Question: which of 14 crystals that contain platinum reaches an elastic constant C44 of 73 GPa, within 2 GPa? I compute candidates one by one using EAM in LAMMPS.

The table below lists the volume per atom of every candidate, taken from earlier calculations.

```
candidate    structure  volume per atom (Å³)
FeCoNi5Pt       P4/mmm                  11.2
Al7Pt            Fm-3m                  15.7
Fe3NiPdPt         P3m1                  12.1
AlPtMo6           Pm-3                  16.2
Ni2PdPt         P4/mmm                  12.8
FeNi6Pt         P4/mmm                  11.2
Pt5Mo            P-62m                  15.4
CoNi2Pt2           R3m                  12.4
FeCo3Ni3Pt        P4mm                  11.3
FeCoNiPt        P4/mmm                  11.9
Co3Pt       Cu3Au type                  11.9
CoNi2Pt           P4mm                  11.7
Fe3Co2Pt         P-3m1                  11.5
Fe2Co5Pt3         P3m1                  12.5
```

Guide for the choice: in earlier results for crystals that contain platinum, crystals with a larger volume per atom have mostly had a lower elastic constant C44.

I start with FeCo3Ni3Pt, which gives 108 GPa. That is too high, so I turn to a crystal with a larger volume per atom: Ni2PdPt, at 12.8 Å³. It gives 85 GPa. Too high. I pick Pt5Mo, with a larger volume per atom of 15.4 Å³, and get 32 GPa. Search ended without a match. The results and the guiding rule point to a volume per atom between 12.8 Å³ and 15.4 Å³, but none of the remaining candidates falls in that interval. Closest result: Ni2PdPt, with 85 GPa.